Among 16 films that contain aluminium, a crystal is sought whose minimum direct gap equals 5.02 eV, within 0.20 eV. Each candidate is calculated in turn with PBEsol in Quantum ESPRESSO. Values of the mean nearest-neighbour distance, taken from earlier calculations, are shown for every candidate in the table.

```json
[
  {"candidate": "Al2GaAsP2(010)", "crystal structure": "Imm2", "film": "11.7 Å", "mean nearest-neighbour distance (Å)": 2.3622},
  {"candidate": "AlGaIn2P4(010)", "crystal structure": "Cm", "film": "4.0 Å", "mean nearest-neighbour distance (Å)": 2.3452},
  {"candidate": "YAl2InN4(11-20)", "crystal structure": "R3m", "film": "7.8 Å", "mean nearest-neighbour distance (Å)": 2.0431},
  {"candidate": "Y2ScAlO6(11-20)", "crystal structure": "R-3", "film": "8.2 Å", "mean nearest-neighbour distance (Å)": 1.9654},
  {"candidate": "AlGaO3(100)", "crystal structure": "C2/m", "film": "5.8 Å", "mean nearest-neighbour distance (Å)": 1.8405},
  {"candidate": "AlGaB2N4(11-20)", "crystal structure": "P3m1", "film": "4.3 Å", "mean nearest-neighbour distance (Å)": 1.5793},
  {"candidate": "AlInCdO4(11-20)", "crystal structure": "R3m", "film": "5.0 Å", "mean nearest-neighbour distance (Å)": 1.9390},
  {"candidate": "AlIn3N4(10-10)", "crystal structure": "–", "film": "12 Å, Al at the surface", "mean nearest-neighbour distance (Å)": 2.0161},
  {"candidate": "ScAlGaN3(110)", "crystal structure": "I4mm", "film": "6.5 Å", "mean nearest-neighbour distance (Å)": 2.0290},
  {"candidate": "AlGaBP3(010)", "crystal structure": "Imm2", "film": "3.6 Å", "mean nearest-neighbour distance (Å)": 2.1008},
  {"candidate": "Al2CO(11-20)", "crystal structure": "P-6m2", "film": "6.9 Å", "mean nearest-neighbour distance (Å)": 1.9255},
  {"candidate": "AlGa3As3P(010)", "crystal structure": "Cm", "film": "7.9 Å", "mean nearest-neighbour distance (Å)": 2.3897},
  {"candidate": "Al4SbAs3(10-10)", "crystal structure": "–", "film": "14 Å, Sb at the surface", "mean nearest-neighbour distance (Å)": 2.4690},
  {"candidate": "AlGaInN3(001)", "crystal structure": "P2_1", "film": "9.8 Å", "mean nearest-neighbour distance (Å)": 1.9022},
  {"candidate": "LiAlF4(110)", "crystal structure": "–", "film": "9 Å, F at the surface", "mean nearest-neighbour distance (Å)": 1.7168},
  {"candidate": "AlSb(110)", "crystal structure": "zinc blende", "film": "10.9 Å", "mean nearest-neighbour distance (Å)": 2.6513}
]
```

Previous results show a trend within films that contain aluminium: a larger mean nearest-neighbour distance mostly goes with a smaller minimum direct gap. The search uses this to choose.

First in line is Al4SbAs3(10-10). Its calculated minimum direct gap is 0.77 eV.

The value is below the target. Moving to a smaller mean nearest-neighbour distance, the search turns to LiAlF4(110) (1.7168 Å), which gives 6.67 eV.

A linear estimate puts the target at a mean nearest-neighbour distance of about 1.9272 Å. Of the remaining crystals, Al2CO(11-20) is nearest, at 1.9255 Å, and it yields 2.50 eV.

From a straight line through the two latest points, a mean nearest-neighbour distance of about 1.7994 Å is expected to meet the target. Next comes AlGaO3(100), whose mean nearest-neighbour distance of 1.8405 Å is the closest available, with a result of 3.11 eV.

The search ended without a match. Based on the results gathered and the rule that guided the search, the wanted crystal was expected to have a mean nearest-neighbour distance between 1.7168 Å and 1.8405 Å, yet none of the untried candidates fell within that range. The closest result was that of LiAlF4(110), at 6.67 eV.